The aim is a strain normal to the plane of 0.441 % (tolerance 0.090 %) for TiPO4 (Cmcm), to be reached by varying the biaxial strain in the (010) plane. Calculations use PBEsol in GPAW 26.7.0. Calculations are available only at -1, -0.5, +0.5 and +1 %.

Starting from −1 %, the calculation gives 0.899 %.
+0.5 % is chosen next because the value is too high and a crystal that is stretched in a plane usually gets thinner across it. This run gives −0.439 %.
From a straight line through the last two runs, the target lies near −0.49 %. Running at the nearest setting, −0.5 %, yields 0.447 %.
After three runs, −0.5 % satisfies the target with a value of 0.447 %.